Target: a density of 4.992 g/cm³ for Be3Cd3Se5S (P3m1), within 0.020 g/cm³. The biaxial strain in the (0001) plane is varied, and each run is calculated with PBE in VASP. Only the settings -4.5, -3, -1.5 and 0 % are accessible to the calculations.

A first run at 0 % gives 4.833 g/cm³. The current value is too low, and stretching a crystal usually lowers its density. The search therefore moves to -1.5 %, which yields 4.943 g/cm³.

Continuing in the same direction, a run at -3 % gives 5.057 g/cm³. Settings -3 % and -1.5 % are neighbours, and their results lie on either side of the target, 4.992 g/cm³. Neither is within tolerance, so no setting qualifies. The closest result is 4.943 g/cm³, for -1.5 %, and a straight line between the two reaches the target at about -2.1 %.